# Determination of the biaxial strain in the (0001) plane at which Sb2Te2S (R3m) attains a given band gap

At what biaxial strain in the (0001) plane does the band gap of Sb2Te2S (R3m) come to 0.28 eV? A result within 0.01 eV is accepted, and each run is made with PBE+D3 in GPAW 26.7.0. Before the values were computed, the structures were relaxed with PBE+D3(BJ). Only a limited set of settings is available for the calculations, namely 0, +0.75, +1.5 and +2.25 %.

A starting value of 0.39 eV is obtained at +0.75 %. This is too high, and from a single run the direction of the next step cannot be known. A second run is therefore made at +1.5 %, giving 0.33 eV. A straight line through the last two runs reaches the target at about +2.12 %. The nearest available setting is +2.25 %, which gives 0.28 eV. The result agrees with the target within the tolerance, so the search is stopped after three runs.